Among 11 crystals with the cubic Laves structure, the one with a density of 9.2 g/cm³, within 0.2 g/cm³, is sought. The density is calculated for one candidate at a time with PET-OMat-S in UPET. The following table gives the known mean atomic mass of each candidate.

```
candidate  mean atomic mass (u)
TiZn2                     59.54
ScIr2                    143.13
CaPd2                     84.31
CaNi2                     52.49
Cu2Sn                     81.93
CaPt2                    143.41
GdNi2                     91.55
TaCu2                    102.68
NbCo2                     70.26
NbFe2                     68.20
ZrCd2                    105.35
```

In earlier results for crystals with the cubic Laves structure, the mean atomic mass and the density mostly increase together. This relation, limited to crystals with the cubic Laves structure, served as a guide in the search. The search is started with NbFe2, which gives 8.6 g/cm³. This result is too low, so a crystal with a higher mean atomic mass is taken next: NbCo2, with a mean atomic mass of 70.26 u. It gives 9.2 g/cm³. As this value lies within the tolerance of the target, the search among the crystals was concluded with this candidate.